For Mg2PN3 (Cmc2_1), the aim is a band gap of 3.73 eV, within 0.01 eV, by adjusting the strain along [010] under uniaxial stress. Each run is calculated with PBEsol in VASP. No settings other than -2.4, -1.2, 0, +1.2 and +2.4 % were accessible to the calculations.

The search starts at 0 %, which gives 3.62 eV. The value falls short of the target, and the way to go is not yet known. A run at +1.2 % gives 3.55 eV. A linear estimate from the last two runs puts the target near -1.9 %. The closest setting available is -2.4 %, which gives 3.73 eV. This is close enough to the target, and three runs suffice.